This section describes a search among 10 crystals that contain arsenic for a density of 3.40 g/cm³, within a tolerance of 0.20 g/cm³. Each candidate was calculated in turn with PBEsol as implemented in SIESTA 5.4.2. Before the search, the mean atomic mass of each candidate was already available. It is listed below.

```
candidate	mean atomic mass (u)
Ga2SbAs2P (Cm)	74
Al2Ga2Sb3As (Pm)	79
GaInBiAs (Pmm2)	117
Tl3AsSe3 (R3m)	132
SrHg2As2 (P-3m1)	128
Al2GaAsP2 (Imm2)	43
Ga5Sb2As3 (R3m)	82
AgAsPI (Pmm2)	85
Na2Mn2AsP (P4mm)	44
Nb6As5P (P-62m)	80
```

Among crystals that contain arsenic, a higher mean atomic mass mostly goes with a higher density, according to earlier results. This guides which candidate to try next.

The first candidate is Nb6As5P, whose density comes out as 7.80 g/cm³.

This is too high, so the next candidate should have a lower mean atomic mass. We chose Na2Mn2AsP, with a mean atomic mass of 44 u, which gives 3.96 g/cm³.

The value lies above the target. A crystal with a lower mean atomic mass is therefore next: Al2GaAsP2, whose mean atomic mass is 43 u. It gives 3.37 g/cm³.

That matches the target of 3.40 g/cm³, so this is the crystal sought, found after three runs.